Runs with MACE-MPA-0 in MACE 0.3.16 are used to find a crystal with a formation energy of -0.448 eV/atom, within 0.100 eV/atom. There are 12 crystals that contain titanium to choose from, and they are calculated one at a time.

The mean nearest-neighbour distance of each candidate is known from earlier calculations. The table lists these values.

| candidate | structure | mean nearest-neighbour distance (Å) |
|---|---|---|
| Ba2SrTi3O9 | Pm | 2.062 |
| Ti3In | P6_3/mmc | 2.926 |
| TiAl2Ru2W | Imm2 | 2.609 |
| ZrTiN2 | P-3m1 | 2.206 |
| Ti2NbO6 | P-3m1 | 2.093 |
| TiWSi4 | P4/nmm | 2.608 |
| NaLaTi2Se6 | P4/mmm | 2.689 |
| ZrHfTi2N4 | P2/m | 2.165 |
| TiNbC2 | P-3m1 | 2.236 |
| Ti2TaAl6 | C222 | 2.722 |
| TiFe | CsCl type | 2.559 |
| HfTiNb2N4 | Pmm2 | 2.188 |

For crystals that contain titanium, earlier results link mean nearest-neighbour distance and formation energy. A higher value of one mostly comes with a higher value of the other. The choice of candidates follows this.

1. The search starts with TiAl2Ru2W. The result is -0.291 eV/atom.
2. This is above the target. The next crystal is TiFe, whose mean nearest-neighbour distance of 2.559 Å is smaller. It gives -0.407 eV/atom.

This is within the tolerance. This crystal is the one sought.